## Tuning the density of K2Se (antifluorite) by pressure

The question is at which pressure the density of K2Se (antifluorite) reaches 2.92 g/cm³, within 0.02 g/cm³. We answer it with PET-OMAD-S+D3(BJ) calculations in UPET. Keep in mind that the calculations are available at 0, 1, 2 and 4 GPa and at no other settings.

Run 1 is at 0 GPa and yields 2.52 g/cm³. The current value is too low, and pressure raises the density. This points to 2 GPa as the next setting. The run gives 2.74 g/cm³. The last two runs suggest, by a straight line, a setting of about 3.6 GPa. At 4 GPa, the closest available, the result is 2.92 g/cm³. This falls inside the tolerance, so no further runs are needed. In total the search took three runs.